Among 10 elemental crystals, we look for a shear modulus of 20 GPa. Anything within 2 GPa will do. The shear modulus comes from PBE calculations in ABINIT, done for one candidate after another.

Earlier calculations give the mean nearest-neighbour distance of each candidate. They are listed below.

```
candidate   mean nearest-neighbour distance (Å)
Al (hcp)                                  2.839
Si (Cmcm)                                 2.353
Tl (bcc)                                  3.439
Au (fcc)                                  2.943
Sn (Pm-3m)                                3.090
K (bcc)                                   4.578
Ba (bcc)                                  4.362
Na (bcc)                                  3.640
W (bcc)                                   2.757
Ti (fcc)                                  2.909
```

We can use a trend seen in elemental crystals. Those with a larger mean nearest-neighbour distance mostly have a lower shear modulus.

1. First up: Sn. We get a shear modulus of 13 GPa.
2. Since the value is too low, a crystal with a smaller mean nearest-neighbour distance is chosen next. This is Au, with 2.943 Å, and it gives 19 GPa.

We have found the crystal we were looking for. The search is over.